Among 13 crystals that contain platinum, we look for a transverse speed of sound of 1.89 km/s within 0.03 km/s, running PET-OMat-S calculations in UPET for one candidate at a time. For every candidate, the mean atomic mass is known in advance. The table lists it.

```
candidate,structure,mean atomic mass (u)
MnNi4PdPt2,Pmm2,98.29
Co2NiPt,Pmmm,92.91
Pt4B3,C2/c,116.11
Pd2PtIrSi4,Pm,89.06
CaPtB2O6,R-3,35.28
TiPt3,Cu3Au type,158.28
ScPtSb,half-Heusler,120.60
Al2CoNi2Pt,P4mm,70.89
Zn2Al2Pd5Pt7,I-42m,130.15
CoPtGe,half-Heusler,108.88
Fe6CuPt,P4/mmm,74.21
CoPt3Si4,Pm,94.56
LiInPtPb,F-43m,131.01
```

Among crystals that contain platinum, a higher mean atomic mass mostly goes with a lower transverse speed of sound, according to earlier results. The search uses this to pick candidates. We start with MnNi4PdPt2, which gives 2.44 km/s. We are above the target and move to a higher mean atomic mass: LiInPtPb, at 131.01 u, yields 0.98 km/s. The linear estimate through the last two points is a mean atomic mass of 110.62 u. The nearest candidate still open is CoPtGe, with 108.88 u. The result is 1.95 km/s. A linear estimate from the last two results suggests a mean atomic mass of roughly 110.25 u. The closest remaining candidate is Pt4B3, with 116.11 u, whose calculation yielded 1.94 km/s. To bring the value down, we take ScPtSb, a crystal with a higher mean atomic mass of 120.60 u. The result is 2.37 km/s. Against the rule of thumb, ScPtSb takes us further from the target. The mean atomic mass is clearly not all that counts, and we go on. To bring the value down, we take Zn2Al2Pd5Pt7, a crystal with a higher mean atomic mass of 130.15 u. The result is 1.90 km/s. The result identifies this crystal as the one sought, which completes the search.